The task is to find, among 13 crystals that contain gallium, a crystal whose volume per atom is 23.56 Å³. A deviation of 0.50 Å³ is allowed. The calculations use PBE in VASP, one crystal after another.

The table lists the known mean atomic mass of each candidate.

```
candidate      structure  mean atomic mass (u)
GaIn3As2P2           R3m                    78
AlGa2N3             P3m1                    35
NbGaFe              Pnma                    73
ZnGaAuAs2           P2/m                    96
AlGaIn2As3P          R3m                    73
GaCuPCl       I2_12_12_1                    50
GaAlAs2             Ima2                    62
ScAl2Ga4AsN8       I-4m2                    35
Ga4SbAsP2          P-42m                    67
Al2Ga2P3N             Cm                    38
GaInN2             F-43m                    53
GaCuAg               R3m                    80
Ga2SbP            Pmc2_1                    73
```

Among crystals that contain gallium, a higher mean atomic mass mostly goes with a larger volume per atom. This is known from earlier results, and it guides our choice.

We start with Al2Ga2P3N. The result is 17.92 Å³. Too low. We move to a higher mean atomic mass and choose GaAlAs2 (62 u). This gives 23.64 Å³. This matches the target of 23.56 Å³, so this crystal is the answer.